Calculations with r2SCAN+D3(BJ) in GPAW were performed for one candidate at a time, in order to identify among 11 crystals of four elements one whose effective hole mass is 0.239 mₑ, within 0.050 mₑ. Prior to these calculations, the structures were relaxed with r2SCAN. The minimum direct gap of each candidate, as known from earlier calculations, is listed in the following table.

```
candidate    structure  minimum direct gap (eV)
AlGaIn2P4           Cm                     1.67
ZnAlAsS            R3m                     1.81
CsCdIBr2        P4/mmm                     1.24
LiAgGeS3          P2_1                     2.15
AlGaIn2As4          Cm                     0.71
CsHgAs3O6           R3                     2.31
CsCaIBr2        P4/mmm                     5.02
CsGeIBr2        P4/mmm                     0.55
CsPbIBr2        P4/mmm                     1.73
NaAgGeS3          P2_1                     1.91
Al2Ga4As3P3       P3m1                     1.28
```

The selection was guided by earlier results for crystals of four elements, in which a larger minimum direct gap is mostly accompanied by a larger effective hole mass. The calculation for ZnAlAsS, taken first, gave 0.305 mₑ. As the value exceeded the target, AlGaIn2P4, whose minimum direct gap is smaller at 1.67 eV, was calculated next and gave 0.241 mₑ. Since the result corresponds to the target of 0.239 mₑ, this crystal was taken as the one sought.